**Crystals that contain zirconium: screening for a target elastic constant C44**

This entry records a search among 13 crystals that contain zirconium for one with an elastic constant C44 of 194.01 GPa, to within 8.00 GPa. Candidates are calculated one after another using PET-OMAD-S in UPET 0.3.1. From previous calculations, the following values of the formation energy are known for the candidates.

| candidate | structure | formation energy (eV/atom) |
|---|---|---|
| Zr4AuP | P4/mcc | -0.7552 |
| Zr3Hf2N5 | R-3m | -1.9687 |
| ZrHfN2 | R-3m | -1.9679 |
| ZrTiMo4N6 | P-3m1 | -0.9317 |
| Zr3TiH8 | I4/mmm | -0.6440 |
| Zr3As | P6_3/mmc | -0.4905 |
| ZrZnCu2Se4 | I-4 | -0.5928 |
| ZrHfRu2Sb2 | R3m | -0.5585 |
| ZrSi4GeN8 | R3m | -0.8900 |
| ZrAlC2 | P4/mmm | -0.0194 |
| ZrNbB4 | P6/mmm | -0.9461 |
| Zr2Nb2VN5 | R3m | -1.4724 |
| ZrCu2Sb2 | P-3m1 | -0.2412 |

For crystals that contain zirconium, previous results indicate that the elastic constant C44 is mostly lower when the formation energy is higher. This is used to order the candidates.

Starting with Zr4AuP, the result was 57.41 GPa.

The value lies below the target. The next calculation was for Zr2Nb2VN5, which has a lower formation energy (-1.4724 eV/atom), and the result was 178.40 GPa.

As the value is too low, the search moved to a lower formation energy, choosing ZrHfN2 (-1.9679 eV/atom). The calculation gave 192.08 GPa.

This identifies the crystal in question, and no further candidates were examined.